**Search over pressure for a set mean nearest-neighbour distance of ZrTiN2 (P4/mmm)**

Question: at which pressure does the mean nearest-neighbour distance of ZrTiN2 (P4/mmm) reach 2.206 Å, within 0.001 Å? Calculations with r2SCAN in VASP are used to find out. We can set up runs at 0, 2, 4 and 8 GPa and at no other setting.

Starting at 0 GPa, the calculation gives 2.217 Å. So far the value is too high. Known from physics: pressure usually brings the atoms closer together. Next run uses 2 GPa and gives 2.212 Å. A straight line through the last two runs reaches the target at about 4.4 GPa. The nearest available setting is 4 GPa, which gives 2.206 Å. Close enough to 2.206 Å. Stopped after three runs.